Searching crystals of three elements for a target band gap

The goal is a band gap of 2.30 eV, within 0.10 eV, among 10 crystals of three elements. Each candidate is calculated in turn, using r2SCAN+rVV10 in the unnamed code.

The candidates and their known mean atomic masses are as follows.

```
candidate         structure  mean atomic mass (u)
SrHfN2                 R-3m                 73.53
KMgF3      cubic perovskite                 24.08
Hf2N2O                 C2/m                 80.20
SrHfO3     cubic perovskite                 62.82
ScAlH6                Fm-3m                  9.75
LiNbO3                 R-3c                 29.57
SrSnO3                Pm-3m                 50.87
ZnSnP2                I-42d                 61.51
Rb2TiCl6              Fm-3m                 47.94
K2NiF4               I4/mmm                 30.41
```

The choice is guided by earlier results for crystals of three elements: where the mean atomic mass is higher, the band gap is mostly smaller.

A first run on SrHfN2 yields 0.59 eV.

The value lies below the target. Next is SrSnO3, whose mean atomic mass of 50.87 u is lower, and it gives 2.30 eV.

The search is therefore over: this crystal meets 2.30 eV.